# Screening crystals that contain cobalt for a target volume per atom

This search covers 15 crystals that contain cobalt. The target volume per atom is 28.2 Å³, within 0.6 Å³. Candidates are calculated one after the other with PBE+U in VASP. The mean atomic mass is already known for each candidate:

```
candidate,mean atomic mass (u)
GaCo2SbO6 (R3),40.53
GdCo2Pb9 (P6/mmm),178.33
Cs3Co2NiF9 (Cm),49.75
Cs2CoSnO3 (Pnma),70.21
LiCoPbO4 (Imma),48.15
MnIn2CoO6 (P2_1/c),43.95
Ti2Co2O7 (Fdd2),29.60
Na3Co2O4 (Cmcm),27.87
MgCoMo2O8 (C2/m),33.59
Nb2CoPb3O9 (Cm),67.36
Na4Co3Ag2O6 (C2/c),38.70
Gd2Ga2Co15 (R-3m),70.42
TiCo4GeO8 (Cm),34.59
Cs4Co3NiF12 (Im-3m),49.76
Li2VCoF7 (Imma),23.34
```

Earlier results for crystals that contain cobalt show a trend. Those with a higher mean atomic mass mostly have a larger volume per atom. This guides the choice of candidates. Start with TiCo4GeO8. The run gives 10.8 Å³. Too low. So the next candidate has a higher mean atomic mass. This is GdCo2Pb9, at 178.33 u. Result: 28.5 Å³. This crystal is the one sought. The search ends.